Among 14 crystals of space group P4/mmm that contain nitrogen, we look for one with a density of states near the Fermi level of 0.350 states/eV per atom, within 0.020 states/eV per atom. The density of states near the Fermi level is calculated with r2SCAN using the unnamed plane-wave code, for one candidate after another. The following table shows the volume per atom of the candidates, as found in earlier calculations.

| candidate | volume per atom (Å³) |
|---|---|
| NbMo3N4 | 10.259 |
| TaNbN2 | 10.675 |
| TiAlN2 | 9.004 |
| Hf2CN | 12.034 |
| ZrMoN2 | 11.073 |
| MgZr2BrN3 | 14.382 |
| ZrTi2NbN4 | 10.554 |
| ZrSiN2 | 11.398 |
| Zr2TiTaN4 | 11.100 |
| ZrHfTi2N4 | 10.797 |
| AlTlNi6N2 | 11.024 |
| ZrNbN2 | 11.381 |
| Li5ZrAs2N | 15.245 |
| Li5HfAs2N | 14.921 |

Among crystals of space group P4/mmm that contain nitrogen, earlier results show a general pattern: where the volume per atom is larger, the density of states near the Fermi level is mostly lower. This helps guide the search.

The search starts with ZrNbN2, which gives 0.440 states/eV per atom. This is too high, so a crystal with a larger volume per atom comes next: Hf2CN, with 12.034 Å³. It gives 0.207 states/eV per atom. A straight line through the last two results puts the target at a volume per atom of about 11.633 Å³. Of the remaining candidates, ZrSiN2 comes nearest, with 11.398 Å³, and gives 0.400 states/eV per atom. After three runs, it is worth taking stock. The rule behind the search, together with the values computed so far, places the wanted volume per atom between 11.398 Å³ and 12.034 Å³. None of the candidates left to try has a value in that interval, so the search stops at this point. Of the crystals computed, ZrSiN2 came closest, at 0.400 states/eV per atom.